We look for the biaxial strain in the (0001) plane that brings the volume per atom of GaIn3Se3S (P3m1) to 26.81 Å³ (tolerance 0.08 Å³), calculating with PBE+D3(BJ) in VASP 6.6.1. The available settings are -1.5, 0, +1.5 and +3 %, and no others.

The first run, at 0 %, gives 27.43 Å³. The value so far is too high. Since stretching a crystal usually gives it more volume, the next setting to try is -1.5 %. It gives 26.86 Å³. Close enough to the target of 26.81 Å³. The search ends after two runs.